Among 9 crystals that contain hafnium, we look for a mean nearest-neighbour distance of 2.27 Å, within 0.02 Å. The mean nearest-neighbour distance of each candidate is calculated in turn, with revPBE in VASP. For every candidate we already know the mean atomic mass, as the following table shows.

| candidate | mean atomic mass (u) |
|---|---|
| HfAlWC (P-6m2) | 100 |
| KLaHf2O6 (Amm2) | 63 |
| HfN (rock salt) | 96 |
| YZrHf2 (Pmm2) | 134 |
| HfAgS2 (R3m) | 88 |
| HfO2 (Pca2_1) | 70 |
| HfAl2W3C2 (P3m1) | 101 |
| ZrHf3N4 (Pm-3m) | 85 |
| HfO2 (P2_1/c) | 70 |

Earlier results for crystals that contain hafnium show that those with a higher mean atomic mass mostly have a larger mean nearest-neighbour distance. We use this to guide the choice.

Our first calculation is for HfAgS2, with a result of 2.65 Å. That is too high, so we turn to a crystal with a lower mean atomic mass: KLaHf2O6, with 63 u. It gives 2.20 Å. Since we are below the target, we move to a higher mean atomic mass. The candidate is HfO2 (Pca2_1) (70 u), and it gives 2.07 Å. This is a reminder that mean atomic mass is only a guide. The result for HfO2 (Pca2_1) went the wrong way, and the search goes on. To bring the result up, we pick a crystal with a higher mean atomic mass, namely ZrHf3N4 at 85 u. The calculation gives 2.28 Å. This crystal is the one we were looking for, since its result lies within the tolerance of the target.